## Tuning the electron affinity of CdCl2 (R-3m) by number of layers

The question is which number of layers brings the electron affinity of CdCl2 (R-3m) to 4.267 eV, within 0.020 eV. Each run uses PBE+D3(BJ) in Quantum ESPRESSO. The search is limited to runs at 1, 2, 3 and 4 layers.

A first calculation at 4 layers yields 4.378 eV.

The first run used the extreme setting and gave a value that is too high, so only settings on one side remain. The next is 2 layers, which gives 4.259 eV.

That is close enough to 4.267 eV, within tolerance, so no further run is made.